Our question: which of 10 crystals of four elements has a formation energy of -2.734 eV/atom, within 0.070 eV/atom? We calculate the formation energy for one candidate at a time, with PBEsol in Quantum ESPRESSO 7.5. The table below lists the mean nearest-neighbour distance for each candidate. These values come from earlier calculations.

```
candidate,mean nearest-neighbour distance (Å)
VW2CN2 (P3m1),2.131
ZrHf2Ti2N5 (I4/mmm),2.170
HfCoNi2Si4 (Pm),2.317
Cd6TeSe2S3 (Cm),2.569
Zn2Cd4Te3Se3 (Cm),2.564
Al2Ga2SbAs3 (Pm),2.479
TaAlCoCu (Pmm2),2.430
Y2GaInO6 (P-6m2),2.057
InBSBr4 (F-43m),2.528
ZrHf2C2N (I4mm),2.276
```

In earlier results for crystals of four elements, mean nearest-neighbour distance and formation energy mostly rise together. So we pick candidates by their mean nearest-neighbour distance. We begin with ZrHf2Ti2N5. Its calculated formation energy is -1.918 eV/atom. Since the value exceeds the target, the next candidate should have a smaller mean nearest-neighbour distance. This is Y2GaInO6, at 2.057 Å, which yields -2.728 eV/atom. That is our crystal. In total we made two runs.